**Locating the wanted effective electron mass among crystals that contain aluminium**

Task: find which of 11 crystals that contain aluminium has an effective electron mass of 0.16 mₑ, within 0.01 mₑ. The effective electron mass is calculated for one candidate at a time with r2SCAN in VASP 6.6.1.

From earlier calculations, the candidates have the following values of band gap:

| candidate | structure | band gap (eV) |
|---|---|---|
| AlGa2As2P | P3m1 | 1.54 |
| AlGaCu2Te4 | Pc | 0.88 |
| AlF3 | ReO3 type | 8.67 |
| LuAl4In3O12 | R3 | 3.35 |
| Al7As6P | R3m | 1.75 |
| Al8SbAs4PN2 | Fmm2 | 0.82 |
| TaAlPt | half-Heusler | 0.83 |
| GaAl3N4 | P-4m2 | 3.82 |
| AlInO3 | I4/mcm | 1.35 |
| Al3InCu2Au2Te8 | C2 | 0.90 |
| Al2SiO5 | P-1 | 6.64 |

For crystals that contain aluminium, the effective electron mass is mostly larger where the band gap is larger, according to earlier results. The next candidate is chosen on this basis.

Starting with GaAl3N4, the result is 0.38 mₑ. Since the value is too high, the next candidate is Al8SbAs4PN2, whose band gap is smaller (0.82 eV). Result: 0.17 mₑ. This crystal is the one sought, and the search ends.